Target: a minimum direct gap of 1.32 eV for GeSnSe2 (single layer), within 0.01 eV. The setting varied is biaxial strain in its plane, and the minimum direct gap is calculated with rev-vdW-DF2 using Quantum ESPRESSO 7.5. Runs are available only at 0, +1.5, +3 and +4.5 %.

A first calculation at 0 % returns 1.20 eV. Too low at the extreme setting means every candidate left lies on one side of it. The next run uses +3 % and returns 1.29 eV.

From the last two points, a linear estimate places the target at about +4.0 %. The run at +4.5 %, the closest setting, returns 1.32 eV. The result meets the target (1.32 eV) within tolerance. Search complete.

Below is the complete list of runs, kept in the order they were performed.

```
strain (%)  minimum direct gap (eV)
0                              1.20
3                              1.29
4.5                            1.32
```